The aim was to find the biaxial strain in its plane at which the mean nearest-neighbour distance of ZrSnSe2S2 (single layer) reached 2.6079 Å, within 0.0008 Å. Calculations with PET-MAD-S 1.6 in UPET 0.3.1 were used. Runs were possible only at -1, -0.5, 0, +0.5 and +1 %.

Run 1 was made at 0 % and gave 2.6163 Å. The value so far was too high. Since stretching a crystal usually moves its atoms apart, the next run used -1 %, which gave 2.6082 Å. The tolerance was met at this point, and the search for 2.6079 Å was complete.